The target is a mean nearest-neighbour distance of 2.6090 Å for ZrHfSe2S2 (single layer), within 0.0010 Å, and the variable to adjust is the biaxial strain in its plane. Each run was a calculation with PET-OMat-S+D3(BJ) in UPET. Because the available runs cover just 0, +1, +2 and +3 %, the question can only be answered to the resolution of these settings.

Starting at +2 % gives a value of 2.6012 Å.

It is known that stretching a crystal usually moves its atoms apart. As the result up to this point was too low, this pointed towards +3 %, which gave 2.6085 Å.

Since this is within the tolerance, the search stopped at this point, having taken two runs.